# Selection of a crystal by density of states near the Fermi level from crystals of space group P-3m1

Which of 10 crystals of space group P-3m1 had a density of states near the Fermi level of 0.922 states/eV per atom, to within 0.030 states/eV per atom, was determined by calculating one candidate at a time with optB86b-vdW in VASP.

Before the search, the mean nearest-neighbour distance of each candidate was known from earlier calculations. The values were these.

```
candidate	mean nearest-neighbour distance (Å)
Ag3Sb	2.901
GaAg3	2.837
NiPtSn2	2.636
ZrHf	3.116
Ti3C2N	2.133
PdPtSn2	2.747
Al3Pt2	2.520
Y3Mg2Al	3.183
TiNbAlC	2.329
Ga2Ge2Te5	2.845
```

Since earlier results for crystals of space group P-3m1 had mostly paired a larger mean nearest-neighbour distance with a higher density of states near the Fermi level, this relation was used to pick the next candidate.

1. First, GaAg3 was calculated, giving 0.286 states/eV per atom.
2. The result fell short of the target, and Y3Mg2Al, whose mean nearest-neighbour distance was 3.183 Å, was chosen for its larger mean nearest-neighbour distance. It gave 0.981 states/eV per atom.
3. Following a straight line through the two latest results, the target lay at a mean nearest-neighbour distance of about 3.154 Å. ZrHf, at 3.116 Å, was the nearest of those left and gave 0.912 states/eV per atom.

This was the crystal that had been looked for, and the search ended.